## Change in volume per atom of SrO (rock salt) as a function of pressure

Which pressure gives SrO (rock salt) a change in volume per atom of -9.60 %, within 0.60 %? Runs with rigid-ion Morse in LAMMPS 22 Jul 2025 settle it. Runs are possible only at the following settings: 4, 8, 12 and 16 GPa.

Starting at 8 GPa gives -8.13 %. That is too high, and one run does not show which way to go. A second run at 12 GPa gives -11.05 %. The search ends without a match. The target of -9.60 % falls between the results for 8 GPa and 12 GPa, which are adjacent settings, and both miss the tolerance. 12 GPa comes closest at -11.05 %. Linear interpolation puts the target near 10.0 GPa.